This search looks for the biaxial strain in the (110) plane that brings the mean nearest-neighbour distance of Al7Pt3 (Im-3m) to 2.510 Å. A deviation of up to 0.003 Å is accepted. All runs use PET-MAD-S 1.6 in UPET 0.3.1. Runs were possible only at the settings -3, -2, -1 and 0 %.

A first calculation at 0 % returns 2.562 Å. The result so far is too high. It is known that stretching a crystal usually moves its atoms apart. The next run therefore uses -1 %. It gives 2.545 Å. A linear estimate from the last two points puts the target near -3.1 %. We run at -3 %, the closest setting available. The result is 2.510 Å. This value meets the target of 2.510 Å within the tolerance. The search is complete.